We're searching for the strain along [11-20] under uniaxial stress that gives SiC (P6_3mc) a transverse strain of 0.284 %, plus or minus 0.030 %, by running PBEsol in GPAW at several settings. We can only run the calculation at a fixed set of settings, namely -2, -1, +1 and +2 %.

Our first setting is +2 %, and it gives −0.315 %. The value so far is too low. We know that a crystal that is stretched in one direction usually shrinks across it, so the next setting should lie on the side that corrects this. That points to −1 %, which gives 0.153 %. A straight line through the last two results hits the target at roughly −1.8 %. The nearest setting to that is −2 %, which gives 0.304 %. So the answer is −2 %, where the result is 0.304 %. It took three runs to get there.